GaAlP2 (Pmn2_1): finding the right biaxial strain in the (001) plane for a target density

Goal for GaAlP2 (Pmn2_1): find the biaxial strain in the (001) plane at which its density reaches 3.20 g/cm³, within 0.01 g/cm³. We calculate this with PBE in CP2K. The available settings are limited to -3, -1.5, 0, +1.5 and +3 %, and the answer must be sought among these.

Run 1 at 0 % gives 3.15 g/cm³.

With the value too low and knowing that stretching a crystal usually lowers its density, we step over to -1.5 %. That run gives 3.20 g/cm³. This falls within the tolerance of the target, and the search ends after two runs.